Finding a crystal with the wanted volume per atom among crystals that contain phosphorus

The goal is a volume per atom of 23.600 Å³, within 0.200 Å³, among 10 crystals that contain phosphorus. We calculate candidates one by one with PET-OMAD-S in UPET. Below, each candidate comes with its known mean atomic mass.

```
candidate            mean atomic mass (u)
AlIn2P3 (I-4m2)                      58.3
Al2AsP (R3m)                         40.0
BaNaP (P-62m)                        63.8
AlGa7As6P2 (Cm)                      64.2
Na3PSe2S2 (P2_1)                     40.3
Mg2CdPCl3 (P4/mmm)                   42.6
Ca3Zn4P4 (Immm)                      46.0
Ga3In2As3P2 (Imm2)                   72.6
AlIn4As4P (Cm)                       81.7
Ca4Li4SbAs2P (Fmm2)                  40.9
```

Among crystals that contain phosphorus, a higher mean atomic mass mostly goes with a larger volume per atom, according to earlier results. This guides which candidate we try.

We begin with Ca3Zn4P4 and obtain a volume per atom of 18.247 Å³.

We need a higher result, so we take Ga3In2As3P2, with a higher mean atomic mass of 72.6 u. The calculation gives 23.740 Å³.

The search therefore ends with this crystal as the one we are looking for.